The question here is at which share of In replaced by Al the mean nearest-neighbour distance of Mg5In2 (C2/m) reaches 2.8967 Å, within 0.0050 Å, and we answer it with PBE calculations in VASP 6.6.1. Keep in mind, though, that runs are possible at 0, 25, 50, 75 and 100 % and nowhere in between.

The first run is at 25 %, and it comes out at 2.9434 Å.

Too high, but one run alone doesn't show the direction, so we try 0 % next and get 2.9814 Å.

A straight line through the last two runs reaches the target at about 56 %. The nearest setting we can use is 50 %, and it gives 2.9165 Å.

Drawing a straight line through the last two points puts the target near 65 %, so we go to 75 %, the closest available setting, and get 2.8995 Å.

This lands close enough to 2.8967 Å, so we are done after four runs.

To keep track of everything, the table below collects every run described above, in the order it was made.

| share replaced (%) | mean nearest-neighbour distance (Å) |
|---|---|
| 25 | 2.9434 |
| 0 | 2.9814 |
| 50 | 2.9165 |
| 75 | 2.8995 |